Target: a mean nearest-neighbour distance of 2.720 Å for Y2MgGe2 (P4/mbm), within 0.003 Å. Parameter: biaxial strain in the (100) plane. Method: PBEsol in VASP. Settings other than -3, -1.5, 0, +1.5 and +3 % cannot be run.

Run 1 at 0 % gives 2.742 Å.
The last value is too high. Because stretching a crystal usually moves its atoms apart, the search moves to -1.5 %. The result there is 2.721 Å.
The deviation from the target is within the tolerance, which ends the search.